Tuning the volume per atom of KNbO3 (cubic perovskite) by strain along [111] under uniaxial stress

For KNbO3 (cubic perovskite), the aim is a volume per atom of 12.88 Å³ within 0.01 Å³, reached by varying the strain along [111] under uniaxial stress. The runs use rev-vdW-DF2 in CP2K 2026.2. Runs can be carried out at -2.4, -1.6, -0.8 and 0 %, and at no other setting.

The first run, at 0 %, gives 13.02 Å³.

Physical reasoning fixes the next step. The present value is too high, and stretching a crystal usually gives it more volume, so the search continues with −1.6 %, giving 12.93 Å³.

Following a straight line through the two latest results leads to about −2.49 %. The nearest setting, −2.4 %, produces 12.88 Å³.

This value lies within the tolerance of the target, so the search stops here.